The task is to pick, from 14 crystals that contain strontium, a crystal whose maximum atomic spin moment is 1.326 μB, within 0.100 μB. The maximum atomic spin moment is computed with PBEsol in CP2K, one candidate after another. The atomic positions and cell shapes were taken from a prior PBE relaxation.

Earlier calculations give the density of states near the Fermi level for every candidate, listed below.

| candidate | structure | DOS within 0.2 eV of the Fermi level (states/eV per atom) |
|---|---|---|
| Sr2TiRuO6 | I4/m | 0.27 |
| SrRuO3 | cubic perovskite | 0.48 |
| SrCaFe2O6 | P4/mmm | 0.20 |
| BaSrMgReO6 | F-43m | 0.39 |
| SrCaRu2O6 | P4/mmm | 1.05 |
| Sr2MgReO6 | Fm-3m | 0.38 |
| BaSrRu2O6 | Amm2 | 0.66 |
| BaSrRu2O6 | P4/mmm | 1.08 |
| SrFeO2 | P4/mmm | 0.47 |
| Sr2HfRuO6 | I4/m | 0.28 |
| SrRuO3 | I4/mcm | 1.11 |
| BaSrHfRuO6 | F-43m | 0.27 |
| Sr2ZrRuO6 | I4/m | 0.26 |
| SrRuO3 | Imma | 1.06 |

In crystals that contain strontium, the density of states near the Fermi level and maximum atomic spin moment have tended to move in opposite directions in earlier results: a higher density of states near the Fermi level mostly means a smaller maximum atomic spin moment. That guides the search. The first candidate, SrCaFe2O6, gives 2.930 μB. The value is above the target. A crystal with a higher density of states near the Fermi level is needed, so I took SrRuO3 (cubic perovskite) (density of states near the Fermi level of 0.48 states/eV per atom), and it gives 1.285 μB. With this result the crystal counts as a match for 1.326 μB, and no further candidates need to be checked.